Crystals of space group P3m1: screening by band gap

The aim is a band gap of 0.7 eV, within 0.1 eV, among 10 crystals of space group P3m1. Each candidate gets its own PBEsol+SOC calculation in VASP 6.6.1. Structures were relaxed beforehand with PBEsol. The mean atomic mass of each candidate is already known and is listed below.

```
candidate  mean atomic mass (u)
Si3GeC4                      26
Al2GaNi2                     48
Zn3HgSeS3                    71
Si3PbC4                      42
MgGeN2                       31
YAlN2                        36
YAlInN3                      45
Si3SnC4                      31
TaGeSnC                      96
Cd3HgSeS3                    89
```

For crystals of space group P3m1, past results show a higher mean atomic mass usually together with a smaller band gap. Candidates are picked accordingly.

A first calculation on TaGeSnC returns 0.0 eV.

Since this falls short, a candidate with a lower mean atomic mass is chosen: Zn3HgSeS3 (71 u), which returns 0.8 eV.

Found it. This crystal meets the tolerance after two runs.